At which share of Te replaced by S does the lattice parameter b of In3Sb3Te8Se (Cm) reach 4.0709 Å, within 0.0200 Å? Calculations with MACE-MPA-0+D3(BJ) in MACE answer this. Values are available at 0, 37.5, 50, 75 and 100 %. Other settings have no entries.

The search begins at 75 %, with a result of 3.8928 Å. Too low. A single run gives no direction, so we try 50 %. The result is 4.0263 Å. A linear estimate places the target at about 42 %. So the next run is at 37.5 %, which gives 4.0774 Å. The target is met within the tolerance. The search ends after three runs.